Among 11 crystals of space group P6/mmm we look for a crystal whose volume per atom is 15.81 Å³ to within 0.50 Å³. Each candidate is calculated separately with PBEsol, using VASP. For all candidates the mean atomic mass is known in advance:

| candidate | mean atomic mass (u) |
|---|---|
| ZrP2 | 51.1 |
| Li2LaAl3 | 39.0 |
| LaEuAl6Ru4 | 71.4 |
| BaAs2 | 95.7 |
| ScCo3B2 | 40.6 |
| SrGa2Ag3 | 91.8 |
| YGa2 | 76.1 |
| LiGa2 | 48.8 |
| Sc2Ta2Al3 | 76.1 |
| BaAu2 | 177.1 |
| SrZrRu6Si4 | 74.8 |

For crystals of space group P6/mmm, earlier results indicate that a higher mean atomic mass mostly goes with a larger volume per atom. The search uses this relation. The first candidate is SrGa2Ag3. Its volume per atom comes out as 20.24 Å³. The result is above the target. The next candidate should have a lower mean atomic mass, and ZrP2 (mean atomic mass 51.1 u) gives 15.92 Å³. With a result this close to 15.81 Å³, this crystal is the one looked for, and the search is complete.